**On the share of Si replaced by Ge required for a prescribed lattice parameter a of Si3N4 (P6_3/m)**

At which share of Si replaced by Ge does the lattice parameter a of Si3N4 (P6_3/m) come to 7.6987 Å, within 0.0200 Å? This is determined from PBEsol calculations carried out in the unnamed plane-wave code. Only the settings 0, 16.7, 50, 83.3 and 100 % are accessible to the calculations.

The first run, at 50 %, gives 7.8399 Å. This exceeds the target. To establish which way the value changes, a second run is made at 100 %, with the result 8.0570 Å. Linear estimation from the last two results places the target near 17 %. The closest setting available is 16.7 %, where the value is 7.6889 Å. Since this is within the tolerance, the search terminates here, having required three runs.